### Locating a prescribed minimum direct gap among crystals of two elements

Among 10 crystals of two elements, a crystal is sought whose minimum direct gap lies within 0.20 eV of 3.21 eV. The minimum direct gap is obtained candidate by candidate from HSE06 calculations in VASP 6.6.1. Prior to these calculations, the crystal structures had been relaxed with rev-vdW-DF2. Each candidate's mean atomic mass, known beforehand, is given in the following table.

```
candidate,structure,mean atomic mass (u)
BN,Fmm2,12.41
GeF2,fluorite,36.88
WS2,R3m,82.65
GeO,Cmc2_1,44.31
SiC,P6_3/mmc,20.05
SnO,Pmn2_1,67.35
HfSe2,CdI2 type,112.14
GeF2,Pnma,36.88
MoTe2,P6_3/mmc,117.05
AlN,P6_3/mmc,20.49
```

Earlier results for crystals of two elements show that those with a higher mean atomic mass mostly have a smaller minimum direct gap, and this guides the choice of candidates.

The first candidate is GeF2 (Pnma), whose minimum direct gap comes out as 5.64 eV. The last result is too high, so a crystal with a higher mean atomic mass was taken next: WS2, with a mean atomic mass of 82.65 u. It gave 2.37 eV. From a linear estimate through the last two points, a mean atomic mass of about 70.89 u is expected to meet the target. SnO, with 67.35 u, lies closest, and it gave 2.77 eV. Joining the last two results by a straight line gives a mean atomic mass of about 50.52 u for the target. Among those left, GeO (44.31 u) is nearest, and its result was 3.29 eV. This identifies the crystal sought, and no further candidates need to be examined.